At what pressure does the volume per atom of TaRuN2 (P-6) reach 10.970 Å³, to within 0.010 Å³? This question is addressed here by calculations with PBE in CP2K. The set of settings at which calculations were possible is limited to 0, 1.5, 3 and 6 GPa.

At 0 GPa, the initial run yields 11.084 Å³. At this stage the result is too high. It is known that pressure lowers the volume per atom, and the search therefore moves to 3 GPa. This setting gives 10.973 Å³. The result is therefore within the tolerance, and the search concludes.